One candidate at a time, r2SCAN runs in VASP 6.6.1 look for a crystal among 11 crystals of space group I-42m with a longitudinal speed of sound of 2.95 km/s, within 0.05 km/s.

The table gives the known mean atomic mass for every candidate.

```
candidate   mean atomic mass (u)
Ga2CdPbAs4                    95
TiCdCu2Se4                    75
In4GeSb2Te                   113
In4GeP2Te                     90
BeAg2SnS4                     59
Cu2HgSiS4                     61
Ga2HgTe4                     121
NbCu3Te4                      99
In2CdSiAs4                    84
Si7Ge                         34
Ca2InAgSe4                    77
```

Since a higher mean atomic mass has mostly meant a lower longitudinal speed of sound for crystals of space group I-42m in earlier results, the next candidate is picked by its mean atomic mass.

1. Starting with Cu2HgSiS4, the calculated longitudinal speed of sound is 4.83 km/s.
2. This is too high. The next candidate should have a higher mean atomic mass. Ga2CdPbAs4, at 95 u, gives 4.08 km/s.
3. The result is too high. Next comes Ga2HgTe4, whose mean atomic mass is higher (121 u). It gives 2.95 km/s.

The result meets the target of 2.95 km/s, which ends the search with this crystal.